To see at which shear strain between [110] and [001] CdSiAs2 (I-42d) attains a band gap of 1.129 eV, within 0.008 eV, we run a sequence of calculations with r2SCAN+rVV10 in the unnamed plane-wave code. We should keep in mind that runs can only be made at the following settings: 0, +1.5, +3 and +4.5 %.

We begin at +4.5 % and obtain 0.990 eV. The first run used a setting at one end of the available range, and its value came out too low. Only settings on one side remain, so the next run uses +3 %. It gives 1.069 eV.

If we draw a straight line through the last two points, it meets the target near +1.9 %. We take +1.5 %, the closest setting we have, and obtain 1.124 eV. That meets the tolerance, and we can stop after three runs.